### Pressure as a control on the minimum optical phonon frequency of MnPtSn (half-Heusler)

We want the minimum optical phonon frequency of MnPtSn (half-Heusler) at 188 cm⁻¹, within 2 cm⁻¹. Calculations with PBEsol in VASP tell us which pressure achieves this. Here the calculation accepts only a few settings, namely 0, 3, 6 and 12 GPa.

We start with 0 GPa and obtain 169 cm⁻¹.

Our first choice is the setting at one end of the range, and the result is too low. Only one side is left to search. We continue with 3 GPa, which gives 179 cm⁻¹.

If we draw a straight line through the last two results, it hits the target near 5.7 GPa. At 6 GPa, the nearest setting, we obtain 187 cm⁻¹.

The result matches 188 cm⁻¹ within the tolerance, which ends the search.